**Finding the strain along [001] under uniaxial stress that gives Co2SiGe (P2_1) a wanted volume per atom**

Our aim is to tune the strain along [001] under uniaxial stress until the volume per atom of Co2SiGe (P2_1) equals 11.28 Å³ within 0.01 Å³, with every step computed using PBEsol in the unnamed plane-wave code. A run is possible at each of -1.2, 0, +1.2 and +2.4 %, and these are the only settings we can use.

The first run, at 0 %, gives 11.22 Å³. The result up to this point is too low. It is known that stretching a crystal usually gives it more volume, so the setting has to be shifted accordingly, and with +2.4 % the calculation gives 11.34 Å³. The linear estimate based on the two most recent runs is about +1.2 %. Since +1.2 % is the nearest setting available, we calculate there and find 11.28 Å³. That is within the tolerance around the target of 11.28 Å³, which brings the search to an end.